The search covers 8 point defects in crystals that contain nitrogen. The goal is a maximum gap near the Fermi level of 0.7 eV, within 0.1 eV. Each candidate is calculated in turn with PBEsol in Quantum ESPRESSO. For each candidate, the distance to the site's neighbours is already known from earlier calculations. The values follow.

```
candidate	crystal structure	defect	mean distance to neighbours (Å)
HfZnAl4N6	Cm	5.56% O	2.1388
Sc2AlInN4	I4/mmm	O-doped, cell of 32 atoms	2.2728
YScInN3	Cm	S-doped, cell of 24 atoms	2.5206
YSc2AlN4	Cm	O-doped, cell of 32 atoms	2.2908
GaIn3N4	P-43m	Pb-doped, cell of 32 atoms	2.2114
GaN	wurtzite	Pb-doped, cell of 36 atoms	2.2368
BN	wurtzite	Zn-doped, cell of 36 atoms	1.8324
ScAl3N4	P3m1	Cd-doped, cell of 32 atoms	2.1795
```

Earlier results on point defects in crystals that contain nitrogen give a trend. Where the distance to the site's neighbours is larger, the maximum gap near the Fermi level is mostly smaller. The choice of candidate follows it. First comes Cd-doped ScAl3N4, with a maximum gap near the Fermi level of 2.4 eV. This is above the target. A candidate with a larger distance to the site's neighbours is needed, and O-doped YSc2AlN4 (2.2908 Å) is chosen. It gives 0.4 eV. A linear estimate from the last two results gives a distance to the site's neighbours of about 2.2741 Å. The nearest remaining candidate is O-doped Sc2AlInN4, with 2.2728 Å. Its result is 0.7 eV. This crystal matches the target. The search ends after three runs.